Question: at which biaxial strain in the (001) plane does the mean nearest-neighbour distance of Ti2Sn3Se5S5 (Cm) reach 2.5595 Å, within 0.0020 Å? Calculations with r2SCAN+D3(BJ) in VASP are used to find out. The available settings are 0, +1.5, +3 and +4.5 %, and no others can be run.

The first setting tried is +3 %, which gives 2.5490 Å.

Stretching a crystal usually moves its atoms apart. With the value too low, that points to +4.5 % as the next setting. Result: 2.5595 Å. Target reached, and the search ends after two runs.